Which of 8 crystals that contain tin has a formation energy of −0.35 eV/atom, within 0.01 eV/atom? Candidates are calculated one at a time with PBE+D3(BJ) in GPAW.

The table below collects the mean nearest-neighbour distance of each candidate, known from previous calculations.

| candidate | structure | mean nearest-neighbour distance (Å) |
|---|---|---|
| NbSn2Se6 | C2/m | 2.64 |
| VSnSe2S2 | P3m1 | 2.52 |
| NbSn2S6 | P-3m1 | 2.54 |
| Sn4Se7S | P3m1 | 2.79 |
| MoSnSe4 | P2_1/m | 2.61 |
| SnSeS | R3m | 2.71 |
| SnTe | R-3m | 2.94 |
| MoSnS4 | P-6m2 | 2.50 |

Among crystals that contain tin, a larger mean nearest-neighbour distance has mostly gone with a higher formation energy in earlier results, so the choice is made with that in mind.

The search starts with Sn4Se7S, whose formation energy comes out at −0.19 eV/atom.

The result lies above the target, so the search moves to a smaller mean nearest-neighbour distance. SnSeS, at 2.71 Å, gives −0.22 eV/atom.

With the value too high, MoSnSe4 comes next for its smaller mean nearest-neighbour distance of 2.61 Å, and it gives −0.35 eV/atom.

Found it. This crystal meets the tolerance after three runs.